At what pressure does the Young's modulus of CaSe (rock salt) reach 87.4 GPa, to within 0.8 GPa? We answer this with calculations using PBEsol in VASP. The runs are restricted to 0, 1, 2 and 4 GPa, and no other settings can be used.

The first calculation is made at 0 GPa and gives 85.0 GPa. At the extreme setting the value is too low. With no setting further out to try, the search has to continue on the opposite side, and 2 GPa is the next candidate. Its result is 93.0 GPa. From a straight line through the two most recent points, the target lies near 0.6 GPa. At 1 GPa, the nearest available setting, the result is 89.1 GPa. The search ends without a match. Settings 0 GPa and 1 GPa are neighbours and their results lie on either side of 87.4 GPa, but both miss the tolerance. Of the two, 1 GPa comes closest with 89.1 GPa. Joining the two results with a straight line gives an estimate of about 0.6 GPa for the target.